## Searching crystals that contain aluminium for a target minimum direct gap

Goal: among 14 crystals that contain aluminium, one with a minimum direct gap of 1.4 eV, within 0.1 eV. Candidates run one by one with LDA in PySCF. Structures were relaxed beforehand with r2SCAN.

Mean atomic mass is known for all candidates and listed here:

| candidate | structure | mean atomic mass (u) |
|---|---|---|
| AlCdS2Cl | P2/m | 47.79 |
| CaAlNO | Pmc2_1 | 24.27 |
| SrAl2As2 | P6_3/mmc | 58.29 |
| Al3As2P | I-4m2 | 43.63 |
| AlGaB4N6 | Pm | 18.67 |
| AlN | wurtzite | 20.49 |
| AlIn2P3 | P3m1 | 58.26 |
| Al5As3P2 | I-4m2 | 42.16 |
| AlInAs2 | R3m | 72.91 |
| InAlSb2 | R3m | 96.33 |
| AlAuS2 | P6_3/mmc | 72.02 |
| GaAlP2 | P3m1 | 39.66 |
| AlP | zinc blende | 28.98 |
| Al3InAs4 | I-42m | 61.93 |

The choice is guided by earlier results for crystals that contain aluminium: where the mean atomic mass is higher, the minimum direct gap is mostly smaller. Start with Al5As3P2. Its minimum direct gap is 1.6 eV. The result is too high, so AlCdS2Cl follows, its mean atomic mass higher at 47.79 u. Result 1.4 eV. This crystal lies within tolerance of the target, and the search is complete.